Picking one of the crystals with the Heusler structure by its formation energy

Among 10 crystals with the Heusler structure, I looked for one with a formation energy of -0.1855 eV/atom to within 0.0300 eV/atom. The calculations were done with MS2 in VASP, one candidate at a time.

Here are the candidates with their mean atomic masses, which are known in advance:

```
candidate  mean atomic mass (u)
LiY2Ru                     71.5
Ni2RuPb                   106.4
BeAlNi2                    38.3
CdNi2Ru                    82.7
LiIn2Ru                    84.4
LiRuPb2                   130.6
Li2MgCd                    37.6
Li2MgIn                    38.3
Li2MgSn                    39.2
Ni2RuGe                    72.8
```

What helps here is that, for crystals with the Heusler structure, earlier results show a higher mean atomic mass mostly going with a higher formation energy. I picked candidates on that basis.

I started with CdNi2Ru, which gave 0.3316 eV/atom. That is too high, so the next candidate has a lower mean atomic mass: Li2MgCd, with 37.6 u. It gave -0.1658 eV/atom. That matches the target of -0.1855 eV/atom within the tolerance, so this is the crystal I was looking for. It took two runs to find it.